**Finding the share of Ni replaced by Rh for a target density of states near the Fermi level in AlNi2Cu (Pmm2)**

The question is at which share of Ni replaced by Rh the density of states near the Fermi level of AlNi2Cu (Pmm2) reaches 0.855 states/eV per atom, within 0.010 states/eV per atom. Calculations with PBEsol in GPAW 26.7.0 answer it. The available settings are limited to 0, 25, 50, 75 and 100 %.

The search starts at 50 %. The result is 0.786 states/eV per atom. This value is too low. One run does not show which way to go. A second run is therefore made at 75 %. It gives 0.815 states/eV per atom. The value moved toward the target without reaching it. The search continues in the same direction at 100 %. It yields 0.856 states/eV per atom. This is within the tolerance of the target. The search stops here. Exactly 0.855 states/eV per atom would lie at about 99.4 %. This follows from interpolating between the runs.